For MgZnO2 (P-6m2), the pressure is sought at which the lattice parameter a equals 3.4611 Å, within 0.0020 Å. Calculations with WC, carried out in Quantum ESPRESSO, provide the answer. It should be understood that results can be obtained solely at 0, 1.5, 3 and 4.5 GPa.

The first run, at 0 GPa, gives 3.4736 Å.

The next run uses 1.5 GPa and gives 3.4623 Å. This setting was chosen because the value so far was too high, and pressure usually shortens the lattice parameters. The deviation from the target is within the tolerance, and the search ends here.